For a set of 15 crystals that contain silver, a candidate with a formation energy of −0.331 eV/atom, within 0.040 eV/atom, was sought. The calculations were performed with VASP and revTPSS, one candidate at a time.

The mean atomic mass of each candidate, which is already known, is listed in the following table.

| candidate | structure | mean atomic mass (u) |
|---|---|---|
| AgIrW2 | Pmm2 | 166.94 |
| ScAlAg2 | Heusler | 71.92 |
| Ag3SbO4 | P-43n | 63.67 |
| AgSn | P4mm | 113.29 |
| Ag3P | ReO3 type | 88.65 |
| SrCuAgGe2 | I-4m2 | 80.86 |
| AgHF2 | R-3m | 36.72 |
| Ca3Ag3As2P | P-62m | 69.41 |
| MnAg3 | Cu3Au type | 94.64 |
| Ag3AsO4 | P-43n | 57.82 |
| ScCdAg2 | Heusler | 93.28 |
| Ag6SbAsO8 | P23 | 60.74 |
| Cs2AlAgH6 | Fm-3m | 40.67 |
| AgSn | NiAs type | 113.29 |
| InAg7 | Fm-3m | 108.74 |

For crystals that contain silver, earlier results indicate that the formation energy is mostly higher when the mean atomic mass is higher. This relation was applied in selecting the candidates. The search was started with AgSn (NiAs type), giving −0.005 eV/atom. Since the value exceeded the target, Ag3P, with a lower mean atomic mass of 88.65 u, was calculated next, yielding 0.415 eV/atom. The value for Ag3P runs against the assumed trend and lies further from the target, which shows that more than the mean atomic mass is involved. Further candidates were considered. As the value was too high, AgHF2 was taken next because of its lower mean atomic mass of 36.72 u. A value of −1.106 eV/atom was obtained. Fitting a straight line to the last two results pointed to a mean atomic mass of about 63.18 u. Next was Ag3SbO4, with 63.67 u, the nearest available. Result: −0.470 eV/atom. A straight line through the last two results put the target at a mean atomic mass of about 69.56 u. Of the candidates left, Ca3Ag3As2P came nearest, at 69.41 u, and gave −0.793 eV/atom. The result for Ca3Ag3As2P moved away from the target, contrary to the rule of thumb, which indicates that the mean atomic mass is not the only factor. The search was nevertheless continued. Since the value fell short of the target, SrCuAgGe2, with a higher mean atomic mass of 80.86 u, was calculated next, yielding −0.356 eV/atom. This crystal is therefore the one that was sought, and the search was ended.